This section seeks the biaxial strain in the (10-10) plane that brings the density of Ta2NbCo9 (P-3m1) to 11.496 g/cm³ within 0.020 g/cm³, using a series of PET-MAD-S 1.6 calculations in UPET. The set of settings at which calculations were possible is limited to -1, 0, +1 and +2 %.

The starting point is +2 %, for which the calculation returns 11.346 g/cm³.

Given that the present result is too low, and given that stretching a crystal usually lowers its density, the appropriate next setting is +1 %. It gives 11.507 g/cm³. This lies within the tolerance around the target of 11.496 g/cm³, and the search ends after two runs.